Thickness of a film with (100) faces needed for a chosen surface energy in NbReSi4 (C2/m)

I want the thickness of a film with (100) faces at which the surface energy of NbReSi4 (C2/m) reaches 1.809 J/m², within 0.002 J/m². I calculate it with PET-OMat-S in UPET 0.3.1. The available settings are 4, 7.9, 11.9 and 15.8 Å, and nothing in between.

I start at 4 Å. It gives 2.003 J/m². I started at one end of the available settings and the value was too high. Every remaining setting lies on one side. With 7.9 Å the value is 1.815 J/m². Right way, too small a step. I try 11.9 Å, which gives 1.813 J/m². Still short of the target. I move further, to 15.8 Å: 1.808 J/m². This is close enough to 1.809 J/m². The search ends after four runs.